Finding which of the 14 films with (11-20) faces has an electron affinity of 0.63 eV, within 0.10 eV, meant calculating the candidates one after the other, which I did with PBEsol+D3(BJ) in SIESTA 5.4.2. The table below lists the band gap of each candidate, taken from earlier calculations.

```
candidate        crystal structure    film  band gap (eV)
Sr2IN(11-20)                  R-3m   7.9 Å           1.30
RbLaF4(11-20)                 R-3m   8.3 Å           6.19
Cd2HgS3(11-20)                P3m1   8.3 Å           1.52
KBiS2(11-20)                  R-3m   6.2 Å           0.79
Zn2AsBr(11-20)                 R3m   6.1 Å           1.63
MgZnO2(11-20)                 P3m1   8.2 Å           2.24
MgHgS2(11-20)                  R3m   6.1 Å           1.97
In2S3(11-20)                  R-3c  13.1 Å           0.42
CdS(11-20)                wurtzite   4.1 Å           2.61
Zn3Cd2S5(11-20)                R3m   7.8 Å           2.45
AlInP2(11-20)                  R3m   6.1 Å           0.52
CdZnS2(11-20)                 P3m1   3.9 Å           2.96
LaAgF4(11-20)                 R-3m   4.1 Å           3.73
ZnCdSe2(11-20)                 R3m   8.3 Å           1.81
```

Among films with (11-20) faces, a larger band gap has mostly gone with a smaller electron affinity in earlier results, which helped decide which candidate to try.

1. The search began with Zn3Cd2S5(11-20), at 3.81 eV.
2. Being too high, the result pointed to a crystal with a larger band gap. That was RbLaF4(11-20), at 6.19 eV, with a result of 0.65 eV.

That makes this crystal the one being looked for, and the search stops here.